To find a crystal among 10 crystals of space group P2/m that contain sulfur with a maximum atomic spin moment of 2.698 μB (within 0.060 μB), I calculated candidates one at a time using PBE in VASP. The table below lists the mean nearest-neighbour distance of each candidate, as known from earlier calculations.

```
candidate	mean nearest-neighbour distance (Å)
CrCuWS4	2.2887
NaCr2S4	2.4527
ZrCrAgS4	2.4927
Gd4SeSO4	2.4392
Cr2CuS4	2.3892
NaCrTeS4	2.5297
NaFe2S4	2.3691
NaV2S4	2.4435
CrAgWS4	2.3802
NaCrWS4	2.4592
```

For crystals of space group P2/m that contain sulfur, earlier results suggest that a larger mean nearest-neighbour distance usually comes with a larger maximum atomic spin moment, so the choice follows that trend.

Starting with ZrCrAgS4, the result is 2.823 μB. Too high. Moving to a smaller mean nearest-neighbour distance, the next candidate is NaCr2S4 at 2.4527 Å, giving 2.681 μB. Close enough: this is the crystal that was wanted.